The band gap of 10 crystals that contain silicon is calculated one candidate at a time, with revPBE+D3(BJ) in CP2K 2026.2, until one reaches 0.814 eV within 0.100 eV. The table gives the formation energy of every candidate from earlier calculations.

```
candidate,formation energy (eV/atom)
Si4GeSnC4 (R3m),0.25
ZnSiN2 (P3m1),-0.52
SiPbAs2 (R3m),0.21
Si2PbN4 (Cc),-0.21
CaSi2Ge2 (P-3m1),-0.16
SiGe5N8 (Pm),-0.24
Si2GeN4 (Cc),-0.76
Si2GeN4 (P2_1/m),-0.80
Si3Ge3N8 (Pm),-0.61
Si5Sn2C (Cmm2),0.36
```

Within crystals that contain silicon, earlier results show formation energy and band gap mostly moving in opposite directions, a higher formation energy with a smaller band gap. This guides the search.

For CaSi2Ge2, the first candidate, the band gap is 0.000 eV. The value falls short of the target, so the next candidate has a lower formation energy. ZnSiN2, at −0.52 eV/atom, gives 0.855 eV. That is close enough to the target, and this crystal is the one looked for.